The task is to find a transverse speed of sound of 2.203 km/s, within 0.050 km/s, among 11 crystals of space group Pm. Candidates are calculated one at a time using PET-OMat-S in UPET.

The known mean atomic mass of all candidates is listed in the following table.

| candidate | mean atomic mass (u) |
|---|---|
| Ti3IrSi4 | 56 |
| Fe2Ni3Pd3 | 76 |
| Ti2Co3PtSi2 | 65 |
| Ta3NiSi4 | 89 |
| Cd10Te3Se5S2 | 98 |
| Ni2Pt2SiGe3 | 94 |
| Co2Pt2Si3Ge | 83 |
| ZrTi3Si4 | 43 |
| Ca2ZnGe3H2 | 46 |
| AlIn7Sb2N6 | 72 |
| Al4Ga2Sb3As3 | 70 |

Earlier results for crystals of space group Pm show that those with a higher mean atomic mass mostly have a lower transverse speed of sound. This guides the choice of candidates.

1. Starting with Co2Pt2Si3Ge, we obtain 2.732 km/s.
2. Since the value is above the target, we turn to Ni2Pt2SiGe3, with a higher mean atomic mass of 94 u. It returns 2.206 km/s.

This is within the tolerance, so this crystal is the one sought.